This search looks for the biaxial strain in the (001) plane at which the density of states near the Fermi level of FeNi (P4/mmm) comes to 0.66 states/eV per atom, within 0.01 states/eV per atom, using PBE in FLEUR MaX-R8.1. Before these calculations, we relax all crystal structures with PBEsol. For this question, the workflow performs runs at -4.5, -3, -1.5 and 0 % and at no intermediate setting.

A first run at -1.5 % returns 0.62 states/eV per atom. To find the direction after a result below the target, we run at -4.5 % and obtain 0.74 states/eV per atom.

A straight line through the last two runs reaches the target at about -2.5 %. The nearest available setting is -3 %, which gives 0.66 states/eV per atom. That is within the tolerance, which ends the search after three runs.

All runs described above appear in the table below, in the order in which they ran.

```
strain (%),DOS within 0.2 eV of the Fermi level (states/eV per atom)
-1.5,0.62
-4.5,0.74
-3,0.66
```